# Setting the lattice parameter b of Sr2ZrSnO6 (Amm2) by means of pressure

The lattice parameter b of Sr2ZrSnO6 (Amm2) depends on the pressure. The aim is a value of 5.843 Å, within 0.005 Å. The runs use SevenNet-l3i5 in SevenNet 0.13.0. Calculations are available only at 0, 2, 4 and 8 GPa.

The search starts at 0 GPa. The result is 5.888 Å. A result that is too high calls for a change of setting. The change is chosen because pressure usually shortens the lattice parameters. 4 GPa is taken next. It yields 5.841 Å. The target of 5.843 Å is reached within the tolerance. The search ends after two runs. The runs interpolate to about 3.83 GPa for a value of exactly 5.843 Å.